## Tuning the density of MgZnO2 (P3m1) by biaxial strain in the (0001) plane

Calculations with PBEsol in VASP are used to find the biaxial strain in the (0001) plane that brings the density of MgZnO2 (P3m1) to 4.283 g/cm³, within 0.008 g/cm³. Calculations can be done at -2, -1, 0, +1 and +2 % and at no other setting.

Starting at 0 %, the result is 4.261 g/cm³.

It is known that stretching a crystal usually lowers its density. With the current value too low, the search continues at -1 %, which yields 4.299 g/cm³.

The results for the adjacent settings -1 % and 0 % enclose 4.283 g/cm³, yet each lies outside the tolerance. The closest result belongs to -1 % and amounts to 4.299 g/cm³. Joining the two results by a straight line gives an estimate of about -0.6 % for the target.